We want to find the pressure at which NbAl6W (P4/mmm) has a volume per atom of 14.62 Å³, to within 0.07 Å³. The calculations use r2SCAN in the unnamed plane-wave code. Only the settings 0, 4, 8, 12 and 16 GPa can actually be computed here.

The first run, at 16 GPa, gives 13.98 Å³. The current value is too low. From physics, pressure lowers the volume per atom, so the search moves on to 12 GPa. The result is 14.26 Å³. A straight line through the last two runs reaches the target at about 6.9 GPa. The nearest available setting is 8 GPa, and it gives 14.57 Å³. That meets the target, so we stop after three runs.